Using SevenNet 0.13.0 with SevenNet-0+D3(BJ), the search determines the pressure at which the lattice parameter c of Gd2WSiO8 (I-4) equals 10.86 Å, within a tolerance of 0.01 Å. No runs can be made between the listed settings, which are 0, 2, 4 and 8 GPa.

Starting at 0 GPa, the workflow obtains 11.10 Å. The value obtained so far is too high. Because pressure usually shortens the lattice parameters, the search moves to 4 GPa, which gives 10.97 Å. A straight line through the last two runs reaches the target at about 7.4 GPa. The nearest available setting is 8 GPa, which gives 10.86 Å. This meets the target within the allowed tolerance, and the search ends with three runs in total.